Which of 9 crystals that contain carbon has a volume per atom of 18.53 Å³, within 0.30 Å³? You calculate the volume per atom for one candidate at a time with PBE in VASP 6.6.1.

The table below lists the mean atomic mass of every candidate, which is already known.

```
candidate	structure	mean atomic mass (u)
Ta2C	CdI2 type	124.6
C3BrN	Pm-3m	26.0
MoC2	P6/mmm	40.0
Zr2C3	R-3c	43.7
Nd2CdC2	Cmmm	85.0
WB4C	F-43m	39.8
ZrC	Cc	51.6
CO2	I-42d	14.7
TaC	rock salt	96.5
```

Past results for crystals that contain carbon guide the search. In these crystals a higher mean atomic mass mostly means a larger volume per atom.

For ZrC, the first candidate, you obtain 16.46 Å³. To raise the value, you take Nd2CdC2, with a higher mean atomic mass (85.0 u), and obtain 18.55 Å³. The value is close enough to 18.53 Å³, so this crystal is the answer.